Target: a mean nearest-neighbour distance of 2.7148 Å ± 0.0080 Å for InAs (rock salt). Setting varied: thickness of a film with (110) faces. Method: r2SCAN, run in the unnamed plane-wave code. Runs are possible only at the following settings: 4, 8, 12 and 16 Å.

At 4 Å the first run gives 2.6203 Å. An extreme setting was tried first, and its value is too low. The search therefore moves to the remaining side, starting with 8 Å, which yields 2.7116 Å. This matches the target of 2.7148 Å within the tolerance, so the search ends after two runs.